Task: tune the strain along the line at right angles to a shortest lattice vector under uniaxial stress until GeBi2Te4 (single layer) has a film height of 11.09 Å, within 0.01 Å. All runs are PBE in GPAW. The available settings are limited to -1.6, -0.8, 0, +0.8 and +1.6 %, and the answer must be sought among these.

At 0 % the first run comes out at 11.06 Å. That falls short, but one run isn't enough to pick a direction. At +0.8 % we get 11.03 Å. A straight line through the last two runs hits the target at about -0.80 %. The nearest available setting is -0.8 %, which gives 11.09 Å. That matches 11.09 Å within the tolerance. Search finished.